## Search over biaxial strain in the (0001) plane for a set in-plane stress of SnS2 (CdI2 type)

Search for the biaxial strain in the (0001) plane that brings the in-plane stress of SnS2 (CdI2 type) to -0.944 GPa, within 0.200 GPa, using PET-OMat-S+D3(BJ) calculations in UPET. The available settings are -1, -0.5, +0.5 and +1 %. No runs are possible between or beyond them.

Run 1, at +1 %, gives 1.283 GPa. -0.5 % next, because the value is too high and more stretching needs more tensile stress. Result: -0.859 GPa. That meets the target of -0.944 GPa within tolerance. No further runs needed.